For Na2LiS3 (Amm2), the question is which biaxial strain in the (001) plane gives a mean nearest-neighbour distance of 2.4582 Å within 0.0006 Å. Each run is a PBEsol calculation in GPAW 26.7.0. The answer is limited to the computed settings, which are -2, -1, 0, +1 and +2 %.

A first calculation at -2 % yields 2.4313 Å. The last result is too low. As stretching a crystal usually moves its atoms apart, the next candidate is -1 %, whose run gives 2.4404 Å.

Drawing a straight line through the last two runs puts the target near +1.0 %. The closest available setting is +1 %, which gives 2.4566 Å. The change was in the right direction but too small. A run further on, at +2 %, gives 2.4581 Å. This is within the tolerance of the target, and the search ends after four runs.